The question is which pressure gives SrIrPb2O6 (Fm-3m) a mean nearest-neighbour distance of 2.1520 Å, within 0.0030 Å. Runs at several settings with CHGNet 0.3.0 in the chgnet package answer it. For reference, the available settings are 0, 3, 6, 9 and 12 GPa, and no others.

At 6 GPa, the first calculation yields 2.1624 Å. The current value is too high. From physics, pressure usually brings the atoms closer together, so the search steps to 9 GPa. This gives 2.1512 Å. The result meets the target within the tolerance, which ends the search after two runs.